One at a time, 11 crystals of four elements are examined with PBEsol in Quantum ESPRESSO 7.5 to find a crystal whose formation energy comes to −2.47 eV/atom, within 0.09 eV/atom.

The table below lists the candidates together with their mean nearest-neighbour distance, as obtained in earlier calculations.

```
candidate    structure  mean nearest-neighbour distance (Å)
MnFe2Ni2Pt3       Pmmm                                2.612
NaAgIBr            R3m                                2.927
LiFeAsO4          Pnma                                1.826
TaVCN             P31m                                2.128
Sc3Al2InN6        Amm2                                2.008
Li2TiGeO5       P4/nmm                                1.808
InCuPtPb         F-43m                                2.894
Y2AlInN4          P3m1                                2.082
KAlAgF5           Pmmm                                2.038
Li3Fe3PdO8        R-3m                                2.041
GaIn2Cu3O6       P-3m1                                1.901
```

Previous results for crystals of four elements reveal that the mean nearest-neighbour distance and the formation energy tend to rise together, those with a larger mean nearest-neighbour distance mostly having a higher formation energy. This helps to narrow the search.

For TaVCN, the first crystal examined, the result is −0.76 eV/atom. With the value above the target, Li2TiGeO5 is chosen for its smaller mean nearest-neighbour distance of 1.808 Å. Its result is −2.41 eV/atom. This crystal fulfils the requirement, and no further candidates need to be examined.